Which strain along [111] under uniaxial stress gives BP (zinc blende) a maximum zone-centre phonon frequency without LO shift of 797 cm⁻¹, within 1 cm⁻¹? We find out by calculation with PBE in ABINIT 10.8.3. Runs are available only at -1.5, 0, +1.5 and +3 %.

First run: at 0 %, the result is 800 cm⁻¹. The value lies above the target. One point does not fix the direction. So we try +3 % next, which gives 792 cm⁻¹. By a linear estimate, the target lies at about +1.1 %. The nearest setting available is +1.5 %, which yields 796 cm⁻¹. This falls within the tolerance. No further runs are needed.